**Worked solution: matching the density of states near the Fermi level of AgO (P4_2/mmc) by choice of share of O replaced by N**

I want the share of O replaced by N at which AgO (P4_2/mmc) has a density of states near the Fermi level of 0.437 states/eV per atom, to within 0.004 states/eV per atom. To find it, I run r2SCAN calculations in VASP 6.6.1. Runs are only possible at 0, 6.25, 12.5 and 25 %.

At 6.25 % I obtain 0.468 states/eV per atom. Since the result is too high and a single run shows no direction, I add a run at 25 %. It yields 0.402 states/eV per atom.

A linear estimate from the last two runs puts the target at about 15.1 %. I use the nearest setting, 12.5 %, and obtain 0.436 states/eV per atom. That is close enough to the target of 0.437 states/eV per atom, and I stop.